# Search among films with (110) faces that contain sulfur for a given electron affinity

Among 10 films with (110) faces that contain sulfur, the search is for one with an electron affinity of 5.22 eV within 0.10 eV, using r2SCAN calculations in GPAW 26.7.0, one candidate at a time. Listed below is the band gap of every candidate, as obtained in earlier calculations.

```
candidate          crystal structure    film  band gap (eV)
Cd3SeS2(110)                  Cmc2_1   6.3 Å           2.32
GaCuS2(110)                    I-42d  11.3 Å           1.65
SrS(110)                   rock salt   8.5 Å           2.74
HfSnS4(110)                     Imma   7.7 Å           1.19
Ga2GeS(110)                    I-42d  15.8 Å           1.23
GaInS3(110)                     C2/m  11.0 Å           0.48
HgS(110)                 zinc blende   4.2 Å           1.48
ZnCu2GeSe2S2(110)             Pmn2_1  10.0 Å           1.27
ZrSnS4(110)                     Imma   5.1 Å           1.59
Mg2SeS(110)                   P4/mmm  13.3 Å           2.97
```

For films with (110) faces that contain sulfur, earlier results point to a link: a larger band gap usually comes with a smaller electron affinity. The search uses this as a guide.

A first calculation, for Ga2GeS(110), yields an electron affinity of 3.94 eV. Too low. Next comes GaInS3(110), whose band gap is smaller, at 0.48 eV, and its result is 5.27 eV. With this result, the crystal sought has been found.